The aim is to determine at which pressure the band gap of Si5Ge3 (Cm) reaches 0.775 eV, within 0.007 eV. This is addressed with calculations at the HSE06@PBE level in GPAW. Structural relaxation had been performed separately, with r2SCAN, before the values reported here were computed. Calculations are available only at 0, 2, 4, 6 and 8 GPa.

The search begins at 0 GPa, where the result is 0.889 eV.

A value that is too high at the very edge of the range leaves only one direction open. Accordingly, 4 GPa is tried next, with a result of 0.815 eV.

The last two results, joined by a straight line, point to about 6.2 GPa. The nearest available setting is used, at 6 GPa, and gives 0.779 eV.

With this result inside the tolerance, the search is complete after three runs.